Tuning the minimum direct gap of Mg2TiGeO6 (R3) by biaxial strain in the (0001) plane

At what biaxial strain in the (0001) plane does the minimum direct gap of Mg2TiGeO6 (R3) reach 6.01 eV, within 0.01 eV? Calculations with GLLB-SC in GPAW were used to find out. Structures were relaxed with LDA first, and the properties were then calculated on those fixed structures with a different method. Bear in mind that we can only look at -3, -2, -1 and 0 %, since those are the settings for which runs can be done here.

The first run, at 0 %, gives 5.87 eV. The first run sat at one end of the available settings and its value came out too low. That leaves only the settings on one side, so the next run uses -2 %, which gives 5.98 eV. A straight line through the last two runs reaches the target at about -2.5 %. The nearest available setting is -3 %, which gives 6.02 eV. That meets the target within the tolerance, which ends the search after three runs.